## Search among crystals that contain bismuth for a given effective electron mass

Target: effective electron mass of 0.51 mₑ, within 0.02 mₑ, among 13 crystals that contain bismuth. Method PBE+D3(BJ), program Quantum ESPRESSO, one candidate per run. The table below lists the minimum direct gap for each candidate, as obtained in earlier calculations.

```
candidate        minimum direct gap (eV)
BiIO (P4/nmm)                        1.8
AuBiH4O4 (P2/m)                      2.6
Bi2IBr (Cm)                          0.4
InBiSe3 (C2/m)                       0.5
BiI3 (P-3)                           2.5
BiSI (Pnma)                          1.8
BiSeI (Pnma)                         1.5
BiSbS3 (P2_1/m)                      0.5
BiSbTeSe2 (R3m)                      0.3
LiBiNF (R3m)                         1.7
HgBiO2 (C2/m)                        1.2
CuBiCl4 (C2/m)                       0.7
LiBiCl4 (C2/m)                       3.1
```

The selection was guided by earlier results for crystals that contain bismuth, according to which those with a larger minimum direct gap mostly have a larger effective electron mass. The search begins with BiSI, which gives 0.32 mₑ. Below target, hence a candidate with a larger minimum direct gap: BiI3 (minimum direct gap 2.5 eV) gives 0.51 mₑ. With this result the search ends, since this crystal is the one being looked for.